Which of 11 crystals of space group R-3c has a mean nearest-neighbour distance of 2.66 Å, within 0.05 Å? To find out, the mean nearest-neighbour distance is calculated with r2SCAN in the unnamed plane-wave code for one candidate at a time.

Each candidate's mean atomic mass is known beforehand and appears in the table below.

```
candidate  mean atomic mass (u)
Ag2F3                        55
Ag2Cl3                       64
Ag2Br3                       91
Ag2I3                       119
CoCO3                        24
NiCO3                        24
Lu2O3                        80
NbAl5                        38
Lu2S3                        89
ScBS3                        30
ScBiO3                       60
```

Within crystals of space group R-3c, earlier results show the mean nearest-neighbour distance mostly rising as the mean atomic mass does, so that a higher mean atomic mass points to a larger mean nearest-neighbour distance. This guides the selection.

1. Calculated first, Ag2I3 has a mean nearest-neighbour distance of 2.97 Å.
2. With the last value too high, Ag2Br3 is taken next, as its mean atomic mass (91 u) is lower. The calculation yields 2.77 Å.
3. A straight line through the last two results puts the target at a mean atomic mass of about 76 u. Of the crystals left, Lu2O3 comes nearest, at 80 u, and gives 2.18 Å.
4. A linear estimate from the two latest results places the target near a mean atomic mass of 89 u. Among the remaining candidates, Lu2S3 (89 u) is closest, and its result is 2.65 Å.

Here the target of 2.66 Å is met, and the crystal in question has been found after four runs.